We look for the biaxial strain in the (110) plane at which SiGe (zinc blende) has a phonon-limited electron mobility at 300 K in the strained plane of 668.0 cm²/(V s), within 20.0 cm²/(V s). The runs use r2SCAN in VASP. Mobilities combine HSE06 bands (VASP) with GGA electron–phonon couplings (Quantum ESPRESSO). Only the following settings are available for calculation: -1, 0, +1 and +2 %.

At 0 %, the first run yields 937.7 cm²/(V s).

Too high. To find the direction, a second run follows at -1 %, with the result 660.0 cm²/(V s).

The deviation from the target 668.0 cm²/(V s) is within the tolerance. The search ends here.